### A screen of films with (100) faces for a given ionisation energy

The question here is which of the 17 films with (100) faces comes to an ionisation energy of 10.26 eV, to within 0.20 eV. Calculations are done one candidate at a time, with HSE06@PBE in GPAW 26.7.0. Structures were taken as relaxed with PBE prior to the calculations reported here.

Values of band gap from earlier calculations are listed for every candidate below.

| candidate | crystal structure | film | band gap (eV) |
|---|---|---|---|
| KMgAs(100) | P4/nmm | 9.2 Å | 1.5 |
| Al3AsP2(100) | I-4m2 | 9.9 Å | 1.6 |
| SiO2(100) | rutile | 4.2 Å | 6.5 |
| ZrSiO4(100) | I-4m2 | 5.6 Å | 5.0 |
| AlGaS3(100) | C2/m | 15.1 Å | 2.6 |
| Mg2ZnO3(100) | C2/m | 6.4 Å | 4.0 |
| MgH2(100) | rutile | 11.3 Å | 4.4 |
| Li3Be5Ag2As5(100) | – | 9 Å, Ag at the surface | 1.0 |
| SrBr2(100) | Pnma | 17.3 Å | 5.5 |
| KAlF4(100) | I-4m2 | 14.6 Å | 8.4 |
| Pb3SeS2(100) | Imm2 | 8.6 Å | 1.8 |
| SrI2(100) | Pnma | 18.9 Å | 4.7 |
| Al4N3F3(100) | C2 | 4.1 Å | 1.6 |
| Si2CN4(100) | Aea2 | 5.5 Å | 4.9 |
| BaClF(100) | P4/nmm | 11.1 Å | 6.2 |
| SiGe(100) | Pmma | 11.9 Å, H-capped | 1.6 |
| MgSiN2(100) | Pna2_1 | 10.6 Å | 3.4 |

Earlier work on films with (100) faces suggests that their band gaps and ionisation energies mostly rise together, a larger band gap going with a higher ionisation energy. That guided the selection here.

1. The first candidate is AlGaS3(100), with an ionisation energy of 6.92 eV.
2. As the result falls short of the target, the next candidate has a larger band gap. SiO2(100) (6.5 eV) yields 10.27 eV.

The search ends with this crystal, whose result is within the tolerance.